In search of the right biaxial strain in its plane: the band gap of Bi2Te3 (single layer)

The aim here is to find the biaxial strain in its plane at which Bi2Te3 (single layer) attains a band gap of 0.88 eV, to within 0.01 eV. The answer comes from calculations with PBE, run in GPAW 26.7.0. Within this study, a crystal can be computed at -1, -0.5, 0, +0.5 and +1 % only.

A first calculation at +1 % yields 0.84 eV. Since the first run already used an extreme setting and its result came out too low, there was no choice about the direction of the next step. That step was 0 %, with a result of 0.93 eV. The two latest results, joined by a straight line, suggest about +0.56 %. At +0.5 %, the closest available value, the calculation gives 0.88 eV. With this result inside the tolerance, the search is complete after three runs.